Which biaxial strain in the (100) plane gives the wanted minimum direct gap for LaYV2O8 (I-4)

I want the biaxial strain in the (100) plane at which the minimum direct gap of LaYV2O8 (I-4) reaches 3.27 eV, within 0.01 eV. I calculate it with r2SCAN in the unnamed plane-wave code. My choice is limited to -3, -2, -1 and 0 %.

At 0 % the result is 3.32 eV. I started at one end of the available settings and the value was too high. Every remaining setting lies on one side. With −1 % the value is 3.30 eV.

Closer, not there yet. I continue to −2 % and get 3.26 eV. This result is within the tolerance, so no further runs are needed. An interpolation between runs puts 3.27 eV at about −1.75 %.